Which of the crystals that contain zinc has the wanted maximum zone-centre phonon frequency without LO shift

The search covers 13 crystals that contain zinc and seeks a maximum zone-centre phonon frequency without LO shift of 307.4 cm⁻¹, within 20.0 cm⁻¹. Each step is one r2SCAN calculation in the unnamed code.

The mean atomic mass of each candidate is already known:

```
candidate,structure,mean atomic mass (u)
Zn3TeS2,P3m1,65
MgZnHgTe3,P3m1,112
ZnBeSe2,Pmn2_1,58
Zn3CdSeS3,R3m,60
ZnCdSnO4,Pmma,51
Zn3CdSO3,Pm,49
ZnGa2O4,spinel,38
ZnCu2GeSe4,I-4,73
Mg2ZnCdS4,P3m1,44
NaZn2AlTe4,I-42m,86
Zn5TeSeS3,R3m,63
ZnIn2SnO6,R3,51
Zn2PN3,Cmc2_1,34
```

Guide: among crystals that contain zinc, earlier results link a higher mean atomic mass with a lower maximum zone-centre phonon frequency without LO shift in most cases.

1. Zn2PN3 is calculated first and gives 991.4 cm⁻¹.
2. The result is above the target. A higher mean atomic mass is needed, so NaZn2AlTe4 (86 u) comes next and gives 312.0 cm⁻¹.

That is the crystal we were looking for, found after two runs.